# Biaxial strain in the (110) plane and the density of LuH2 (fluorite)

We seek the biaxial strain in the (110) plane for which the calculated density of LuH2 (fluorite) equals 9.342 g/cm³ within 0.020 g/cm³. All runs use r2SCAN in the unnamed code. Calculations are available only at the following settings: -0.75, 0, +0.75 and +1.5 %.

A first calculation at 0 % gives 9.445 g/cm³. Result so far: too high. Physical basis for the next step: stretching a crystal usually lowers its density. Next setting: +0.75 %, giving 9.338 g/cm³. The result lies within the tolerance of the target value, and the search stops after two runs.